Which of 9 crystals that contain zirconium has a formation energy of -1.108 eV/atom, within 0.090 eV/atom? The formation energy is calculated for one candidate at a time, with MACE-MPA-0 in MACE 0.3.16. We start from earlier calculations. They give the following mean nearest-neighbour distance for the candidates.

```
candidate	structure	mean nearest-neighbour distance (Å)
Zr3Hf2Se10	R-3m	2.71
ZrHfTiN3	P3m1	2.22
Zr2ZnPbO6	P4/mmm	2.25
Ca2ZrHfO6	P4mm	2.10
Zr5HfN6	C2/m	2.28
Ba2Sr2Zr2SnPbO12	P-4m2	2.27
Zr2HfVN4	Cmmm	2.25
Zr6TiTe2	P-62m	2.86
Zr2HfNbO8	R-3m	2.19
```

A rule from earlier results applies to crystals that contain zirconium. Those with a larger mean nearest-neighbour distance mostly have a higher formation energy. So the mean nearest-neighbour distance guides the choice.

First up: Zr2HfNbO8, with a formation energy of -3.259 eV/atom.

This falls short. A larger mean nearest-neighbour distance should help, so Zr6TiTe2 is tried. Its mean nearest-neighbour distance is 2.86 Å, its result -0.452 eV/atom.

Next comes a linear estimate: a mean nearest-neighbour distance of about 2.70 Å. That points to Zr3Hf2Se10, whose mean nearest-neighbour distance is 2.71 Å. It gives -1.093 eV/atom.

This is within the tolerance. It is the crystal we were looking for.